Which of 14 crystals that contain silicon has a maximum zone-centre phonon frequency without LO shift of 437.7 cm⁻¹, within 20.0 cm⁻¹? To find out, we calculate the maximum zone-centre phonon frequency without LO shift with PET-MAD-S 1.6 in UPET for one candidate after another.

The table below gives the mean atomic mass of every candidate, which is known beforehand.

| candidate | mean atomic mass (u) |
|---|---|
| Si5GeN8 (I-4) | 23 |
| Si10GeSn5 (P2) | 59 |
| TaNbMo2Si4 (Pmmm) | 72 |
| Zr8Si7Ge (C2/m) | 62 |
| WMoSiC (Pmm2) | 80 |
| Zr2Si3C5 (R3m) | 33 |
| SiGe (P-6m2) | 50 |
| Si5Ge2C3 (R3m) | 32 |
| WSiO4 (Pnc2) | 46 |
| ZrTa7Si8 (Pmmm) | 99 |
| SiGeO4 (I4_1md) | 27 |
| Si10Ge5C (P1) | 41 |
| Ba2SiGeF12 (C2/m) | 38 |
| SiGe7 (Amm2) | 67 |

For crystals that contain silicon, earlier results suggest that a higher mean atomic mass usually comes with a lower maximum zone-centre phonon frequency without LO shift, and the search follows this. The search begins with SiGe, and the result is 466.5 cm⁻¹. The result lies above the target, so the search moves to a higher mean atomic mass. Si10GeSn5, at 59 u, gives 452.3 cm⁻¹. This is the crystal we were looking for, and the search ends here.